Which of 15 films with (11-20) faces has an electron affinity of 4.230 eV, within 0.100 eV? Candidates are calculated one at a time with rSCAN using VASP 6.6.1. The structures used here come from an earlier relaxation with PBEsol.

The table below lists the band gap of each candidate. These values come from earlier calculations.

| candidate | crystal structure | film | band gap (eV) |
|---|---|---|---|
| CdHgS2(11-20) | – | 8 Å, S at the surface | 1.706 |
| CaPbS2(11-20) | R-3m | 8.1 Å | 2.133 |
| AlGaSbAs(11-20) | R3m | 10.5 Å | 0.760 |
| Sc2Ga5In3N10(11-20) | – | 8 Å, Sc at the surface | 1.714 |
| Al2AsP(11-20) | R3m | 5.9 Å | 0.511 |
| Al2PN(11-20) | P3m1 | 3.5 Å | 2.951 |
| Ge2SnTe2Se(11-20) | P3m1 | 4.2 Å | 0.815 |
| TlBiS2(11-20) | R-3m | 8.2 Å | 1.719 |
| LiAlO2(11-20) | R-3m | 9.8 Å | 4.096 |
| Al2Ga5In3N10(11-20) | – | 8 Å, Al at the surface | 1.355 |
| Si2GeSn(11-20) | R3m | 8.2 Å, H-capped | 1.427 |
| CsLuS2(11-20) | P6_3/mmc | 9.9 Å | 2.521 |
| CdHgTeS(11-20) | – | 8 Å, Te at the surface | 1.750 |
| ZnHgSeS(11-20) | P3m1 | 4.0 Å | 2.196 |
| Al2O3(11-20) | R-3 | 9.6 Å | 4.247 |

For films with (11-20) faces, earlier data link band gap and electron affinity in opposite directions. A larger band gap mostly comes with a smaller electron affinity. The search follows this link.

The search starts with Ge2SnTe2Se(11-20). The result is 3.961 eV.

The result is below the target. The next candidate should have a smaller band gap. That is Al2AsP(11-20), at 0.511 eV, which gives 5.203 eV.

The last two results, joined by a straight line, suggest a band gap of about 0.749 eV. AlGaSbAs(11-20) is nearest among those left, at 0.760 eV. It gives 4.336 eV.

Result: none found. The band gap sought lies between 0.760 eV and 0.815 eV, judging by the search rule and the data gathered. Every candidate inside that window has already been tried. The best result belongs to AlGaSbAs(11-20), at 4.336 eV.